The target is a formation energy of -2.4346 eV/atom, with a tolerance of 0.1000 eV/atom. There are 9 crystals that contain tantalum to choose from. We calculate them one at a time, with PBEsol in SIESTA 5.4.2.

The next table shows one known value per candidate. It is the mean nearest-neighbour distance, taken from earlier calculations.

```
candidate,mean nearest-neighbour distance (Å)
Li16Ta2N8O (R-3),2.0091
TaMnO4 (C2/m),1.8946
TiTaAl2 (I4/mmm),2.8021
Rb2KTa3B2O12 (Amm2),1.8511
TaNb2N3 (Immm),2.1746
Ti3Ta2Cu5 (P3m1),2.6287
TaNi2PtSi4 (Pm),2.3306
BaCaTa2O6 (P4/mmm),2.1667
TaNb2Al7Co2 (Cm),2.6343
```

The mean nearest-neighbour distance is a good guide here. For crystals that contain tantalum, earlier results show that a larger mean nearest-neighbour distance mostly means a higher formation energy. We choose candidates with this in mind.

The first candidate is Ti3Ta2Cu5. Its formation energy comes out as 0.1776 eV/atom.

The target is lower than this. We move to a crystal with a smaller mean nearest-neighbour distance. That is TaMnO4, at 1.8946 Å. The result is -2.4434 eV/atom.

This crystal is the one we wanted. The search ends after two runs.